Calculations with MACE-MPA-0 in MACE are used to search 11 crystals of space group P6_3/mmc for one whose maximum zone-centre phonon frequency without LO shift comes to 468.62 cm⁻¹, allowing a deviation of 20.00 cm⁻¹, with one candidate calculated at a time. As a starting point, the table below collects the volume per atom of each candidate, as obtained in earlier calculations.

\begin{tabular}{lr}
\hline
candidate & volume per atom (Å³) \\
\hline
LaC6 & 10.8 \\
LiAgO & 11.7 \\
LiCuSn & 17.2 \\
ScInO3 & 13.2 \\
HfTa3C2 & 14.3 \\
RbYTe2 & 38.2 \\
AlC & 11.3 \\
Ti2AlB & 14.6 \\
LiInO2 & 14.0 \\
InHgO2 & 16.6 \\
CsTaCl3 & 27.8 \\
\hline
\end{tabular}

Among crystals of space group P6_3/mmc, a larger volume per atom has mostly gone together with a lower maximum zone-centre phonon frequency without LO shift in earlier results, which provides a guide for the search.

The search begins with HfTa3C2, whose maximum zone-centre phonon frequency without LO shift comes out as 608.83 cm⁻¹.

The result is too high, so a candidate with a larger volume per atom is needed, and LiCuSn, at 17.2 Å³, gives 321.99 cm⁻¹.

Drawing a straight line through the two most recent results places the target near a volume per atom of 15.7 Å³, so InHgO2, the closest of those left at 16.6 Å³, is calculated next and yields 476.23 cm⁻¹.

This crystal thus meets the target of 468.62 cm⁻¹, which concludes the search.